The search for a given elastic constant C12 among crystals that contain sulfur

Calculations with PBEsol in the unnamed plane-wave code are used to find, among 12 crystals that contain sulfur, a crystal with an elastic constant C12 of 29 GPa, within 2 GPa. The candidates are treated one at a time.

Earlier calculations provide the mean nearest-neighbour distance for every candidate. These values are collected below.

| candidate | mean nearest-neighbour distance (Å) |
|---|---|
| GeSnS2 (R-3m) | 2.74 |
| Cu3PS4 (I-42m) | 2.16 |
| MgCd5SeS5 (P31m) | 2.50 |
| AgSbS2 (R3m) | 2.53 |
| CaHgSO (P6_3mc) | 2.29 |
| Zn5CdTe5S (P3m1) | 2.57 |
| Nb3S4 (P6_3/m) | 2.46 |
| Ta2CS (R-3m) | 2.29 |
| Hg5Te2Se2S (R3m) | 2.67 |
| GeSnSeS (R3m) | 2.73 |
| Be2InCuS4 (I-42m) | 2.19 |
| Ge2SnS3 (P-3m1) | 2.71 |

In selecting candidates, use is made of the observation, based on earlier results for crystals that contain sulfur, that a larger mean nearest-neighbour distance is mostly associated with a lower elastic constant C12.

The search begins with Be2InCuS4, for which the calculation gives 65 GPa. To lower the result, a candidate with a larger mean nearest-neighbour distance is selected, namely MgCd5SeS5 (2.50 Å). It yields 50 GPa. This value is too high, so a crystal with a larger mean nearest-neighbour distance is considered next: Hg5Te2Se2S, whose mean nearest-neighbour distance is 2.67 Å. It gives 38 GPa. The result is above the target, which points to a crystal with a larger mean nearest-neighbour distance. For GeSnS2, with a mean nearest-neighbour distance of 2.74 Å, the value obtained is 28 GPa. GeSnS2 meets the target with 28 GPa, after four runs.